Finding the share of Sn replaced by Ge at which SiSn (zinc blende) reaches a target Young's modulus

The Young's modulus of SiSn (zinc blende) is to reach 155.02 GPa, within 3.00 GPa, by a suitable choice of share of Sn replaced by Ge. Calculations with r2SCAN in VASP find it. Only the settings 0, 25, 50, 75 and 100 % can be used for runs.

We begin at 50 % and obtain 123.33 GPa. The value is below the target, but one point gives no direction. A second run at 100 % gives 154.15 GPa. This matches 155.02 GPa within the tolerance, which ends the search.